**The ionisation energy of films that contain aluminium compared with a target value**

Sought: a crystal among 10 films that contain aluminium whose ionisation energy is 5.25 eV, within 0.10 eV. The ionisation energy is obtained with PW91 in VASP, for one candidate at a time. Prior to these calculations, all structures were relaxed with PBEsol. The following table lists the candidates together with their band gap, taken from earlier calculations.

```json
[
  {"candidate": "AlB2N3(100)", "crystal structure": "I-4m2", "film": "5.4 Å", "band gap (eV)": 2.00},
  {"candidate": "Sc2AlN3(100)", "crystal structure": "Cmc2_1", "film": "5.3 Å", "band gap (eV)": 0.82},
  {"candidate": "Al6SbAs3P2(10-10)", "crystal structure": "P31m", "film": "18.1 Å", "band gap (eV)": 1.46},
  {"candidate": "Ba9Al2GaN9(0001)", "crystal structure": "–", "film": "8 Å, Al at the surface", "band gap (eV)": 0.67},
  {"candidate": "AlGa4Sb5(11-20)", "crystal structure": "R3m", "film": "8.7 Å", "band gap (eV)": 0.59},
  {"candidate": "Al5B2N7(110)", "crystal structure": "–", "film": "11 Å, B at the surface", "band gap (eV)": 1.30},
  {"candidate": "Li2AlCuAs2(11-20)", "crystal structure": "R3m", "film": "8.3 Å", "band gap (eV)": 0.51},
  {"candidate": "AlNO4(001)", "crystal structure": "P2_1", "film": "7.9 Å", "band gap (eV)": 1.76},
  {"candidate": "Al2CS(11-20)", "crystal structure": "R3m", "film": "6.9 Å", "band gap (eV)": 1.13},
  {"candidate": "InAlN2(110)", "crystal structure": "I-42d", "film": "6.6 Å", "band gap (eV)": 1.01}
]
```

The choice was guided by earlier results for films that contain aluminium, in which the ionisation energy is mostly higher where the band gap is larger.

AlGa4Sb5(11-20) is calculated first. An ionisation energy of 4.62 eV is obtained. The last value lies below the target. Moving to a larger band gap, Sc2AlN3(100) (0.82 eV) is calculated, and 2.89 eV is obtained. Against expectation, Sc2AlN3(100) gives a value further from the target. The band gap thus does not account for everything, and further candidates are calculated. A crystal with a larger band gap is required, as the last value is too low. Al6SbAs3P2(10-10), whose band gap is 1.46 eV, yields 5.33 eV. The target of 5.25 eV is matched within the tolerance by this crystal, and the search was closed after three runs.